**Finding which of the films with (110) faces reach a wanted electron affinity**

Among 8 films with (110) faces, a crystal with an electron affinity of 2.79 eV is sought, with a tolerance of 0.07 eV. Each candidate is calculated in turn, using vdW-DF-C09 in SIESTA. Each crystal structure had first been relaxed using PBEsol. Earlier calculations provide the band gap of the candidates. The following table summarises them.

| candidate | crystal structure | film | band gap (eV) |
|---|---|---|---|
| Sc3In2N5(110) | I4/mmm | 9.1 Å | 0.78 |
| Ga2AsP(110) | – | 8 Å, As at the surface | 0.98 |
| ZrHfO4(110) | I4_1/a | 3.6 Å | 3.64 |
| Rb3I2Br(110) | P4/mmm | 9.1 Å | 3.47 |
| GaP(110) | zinc blende | 17.3 Å | 0.98 |
| ScAuSn(110) | half-Heusler | 4.5 Å | 0.41 |
| Ga2PN(110) | – | 8 Å, N at the surface | 0.15 |
| RbInS2(110) | I-42d | 10.4 Å | 2.13 |

Earlier results for films with (110) faces show that those with a larger band gap mostly have a smaller electron affinity. This guides the choice of candidates.

1. Ga2AsP(110) is calculated first. The result is 4.03 eV.
2. Since the result is too high, RbInS2(110) is chosen next for its larger band gap of 2.13 eV. It yields 2.84 eV.

With this result, the target of 2.79 eV is met within the tolerance. The crystal sought has thus been found.